The question here is at which shear strain between [110] and [001] the mean nearest-neighbour distance of Cu3SbSe4 (I-42m) reaches 2.4526 Å, within 0.0005 Å. Calculations with PBE in GPAW 26.7.0 are used to answer it. Calculations can be run only at the following settings: 0, +1.5, +3 and +4.5 %.

At +3 %, the first calculation gives 2.4495 Å. That is below the target, but one point does not tell which way to go. A run at +4.5 % gives 2.4463 Å. A linear estimate from the last two runs puts the target at about +1.5 %. We run the nearest available setting, +1.5 %, and get 2.4524 Å. That result is close enough to 2.4526 Å, and the search stops.